This search looked for the strain along [111] under uniaxial stress that gave MgSe (rock salt) a maximum zone-centre phonon frequency without LO shift of 211.0 cm⁻¹, within 0.4 cm⁻¹. The maximum zone-centre phonon frequency without LO shift was calculated with LDA, using SIESTA. Because runs were possible at -3, -2, -1 and 0 % only, the search was restricted to this set of settings.

The search began at 0 %, with a result of 202.3 cm⁻¹. Since the first run had been at the end of the available settings and its value was too low, the remaining candidates all lay on one side. Running −1 % next gave 205.7 cm⁻¹. A linear estimate from the last two runs put the target at about −2.6 %. The closest setting available was −3 %, and the run there gave 211.0 cm⁻¹. At −3 % the value was 211.0 cm⁻¹, which met the target. The search took three runs.